**Search over biaxial strain in the (001) plane for a target band gap of PbSe (rock salt)**

At which biaxial strain in the (001) plane does the band gap of PbSe (rock salt) reach 0.30 eV, within 0.01 eV? Calculations with PBEsol in FLEUR MaX-R8.1 are used to find it. Before these calculations, all structures were relaxed with r2SCAN. Calculations are limited to -1, 0, +1 and +2 %.

Starting at 0 % gives 0.28 eV.

The value is too low, and a single point gives no direction. A second run at +2 % gives 0.37 eV.

Next is +1 %, between 0 % and +2 %, whose results enclose the target. It gives 0.33 eV.

The search ends without a match. Interpolating linearly between 0 % and +1 % puts 0.30 eV near +0.4 %, but no available setting lies there. 0 % comes closest, at 0.28 eV.